Among 9 chlorine-doped crystals, a crystal is sought with a change in volume per atom of 3.3 %, within a tolerance of 0.1 %. The change in volume per atom of each candidate is calculated in turn with MACE-MPA-0+D3(BJ), using MACE 0.3.16. Earlier calculations provide the distance to the site's neighbours for every candidate, as given in the following table.

| candidate | crystal structure | defect | mean distance to neighbours (Å) |
|---|---|---|---|
| W3MoTe2Se6 | P3m1 | Cl-doped, cell of 48 atoms | 2.49 |
| ZnS | R3m | Cl-doped, cell of 24 atoms | 2.54 |
| PtSn2S6 | C2/m | Cl-doped, cell of 27 atoms | 2.66 |
| ZrO2 | P2_1/c | Cl-doped, cell of 24 atoms | 2.58 |
| HfSe2 | CdI2 type | Cl-doped, cell of 27 atoms | 2.68 |
| CsRbIBr | P4/mmm | Cl-doped, cell of 32 atoms | 3.56 |
| WMoSe2S2 | P-6m2 | Cl-doped, cell of 24 atoms | 2.53 |
| Sn4Se3S5 | Cm | Cl-doped, cell of 24 atoms | 2.76 |
| HgO | P3_221 | Cl-doped, −0.75% biaxial strain in the (0001) plane, cell of 24 atoms | 2.47 |

Among chlorine-doped crystals, a larger distance to the site's neighbours has in earlier results mostly gone together with a smaller change in volume per atom. The search draws on this tendency.

For Cl-doped HfSe2, the first candidate, the calculation yields 0.1 %. Since the value falls short of the target, the next candidate should have a smaller distance to the site's neighbours. The choice falls on Cl-doped HgO (2.47 Å), which gives 3.3 %. This crystal thus satisfies the criterion, and the search ends here.